**Looking through crystals of four elements for a given minimum direct gap**

Which of these 13 crystals of four elements has a minimum direct gap of 1.78 eV, within 0.10 eV? We find out by running AM05 in VASP 6.6.1 on one candidate at a time. The structures we start from come out of an earlier relaxation with PBE, not with the method used here. The table gives the mean atomic mass of each candidate, which we know from the start:

| candidate | structure | mean atomic mass (u) |
|---|---|---|
| LuYAl2O6 | P-3m1 | 41.4 |
| ZrSiGeO6 | P2 | 32.0 |
| Ge5SnTe4Se2 | Cm | 95.9 |
| Sr3ZrSn2O9 | P-3m1 | 49.0 |
| Ti2SnPb3O9 | P4/mmm | 65.3 |
| GaInCu2O4 | P-6m2 | 47.0 |
| ZrSn2Pb3O9 | P-3m1 | 72.9 |
| Si2GeSnO8 | P2/m | 31.3 |
| In2SiGeO7 | Cm | 40.2 |
| Al2GaAs2P | Cm | 50.8 |
| LiInTeSe | P3m1 | 82.1 |
| LiYTeSe | P3m1 | 75.6 |
| Zn3CdSe2S2 | P3m1 | 66.3 |

Among crystals of four elements, a higher mean atomic mass mostly goes with a smaller minimum direct gap, judging by earlier results. That guides our choice here.

We try LiInTeSe first and find 0.51 eV. The result is below the target, so we go for a lower mean atomic mass. With Ti2SnPb3O9, at 65.3 u, we get 1.74 eV. That is the one we want, so we stop the search after two runs.